Exercise: at which biaxial strain in the (100) plane does the mean nearest-neighbour distance of GePb2C (Cm) reach 2.4076 Å, within 0.0010 Å? We answer this with calculations using PBEsol in the unnamed plane-wave code. A calculation is possible at -3, -2, -1 and 0 %, but at no other setting.

We start at -1 %. The result is 2.4139 Å. The value so far is too high. We know that stretching a crystal usually moves its atoms apart. So the next setting is -3 %, on the side this points to. It gives 2.4010 Å. By a linear estimate, the target is reached at about -2.0 %. We take -2 %, the nearest setting. The run gives 2.4073 Å. This meets the target of 2.4076 Å within the tolerance. The search took three runs.